Calculations with LDA in GPAW 26.7.0 were used to determine the biaxial strain in the (0001) plane for which ScAl2InAs4 (P3m1) reaches a band gap of 0.31 eV, within 0.02 eV. The available runs are restricted to -1.5, -0.75, 0, +0.75 and +1.5 %, and intermediate settings were not computed.

A first calculation at 0 % yields 0.52 eV.
This is too high, and since one run does not show which way to go, we made a second run at +0.75 %, which gives 0.61 eV.
A straight line through the last two runs reaches the target at about -1.75 %. The nearest available setting is -1.5 %, which gives 0.31 eV.
This lies within the tolerance around the target of 0.31 eV, so the search ends after three runs.